This section searches 11 films that contain phosphorus for one whose ionisation energy is 6.4 eV, within 0.1 eV. Each candidate is calculated in turn with HSE06 in VASP 6.6.1. The calculations start from structures that had been relaxed beforehand with PBEsol. The table below collects the band gap of the candidates, as found in earlier calculations.

| candidate | crystal structure | film | band gap (eV) |
|---|---|---|---|
| Ga2PN(100) | Pmn2_1 | 7.0 Å | 2.951 |
| Al4AsP3(11-20) | R3m | 5.9 Å | 0.958 |
| In20As3P15N2(11-20) | – | 10 Å, N at the surface | 1.474 |
| Al5As2P3(11-20) | R3m | 3.9 Å | 2.843 |
| AlGa4As4P(100) | I-4m2 | 4.0 Å | 2.348 |
| Ga3SbAsP(11-20) | P3m1 | 8.1 Å | 1.478 |
| Al2InP3(010) | Imm2 | 5.9 Å | 0.981 |
| Al3In2P5(11-20) | R3m | 8.0 Å | 2.018 |
| La2Zn2SbPO2(100) | – | 8 Å, P at the surface | 1.407 |
| AsP(11-20) | – | 9 Å, As at the surface | 0.573 |
| Ga2AsP(110) | – | 8 Å, As at the surface | 1.637 |

The search is guided by earlier results for films that contain phosphorus, in which those with a larger band gap mostly also have a higher ionisation energy.

AsP(11-20) is calculated first. Its ionisation energy is 5.3 eV.

The result lies below the target. The next candidate therefore has a larger band gap: Ga3SbAsP(11-20), at 1.478 eV, which gives 5.3 eV.

This is below the target, and AlGa4As4P(100) is chosen next for its larger band gap of 2.348 eV. It yields 5.8 eV.

With the value too low, a candidate with a larger band gap follows. Al5As2P3(11-20), whose band gap is 2.843 eV, gives 6.4 eV.

The crystal therefore meets the condition, and no further candidates need to be checked.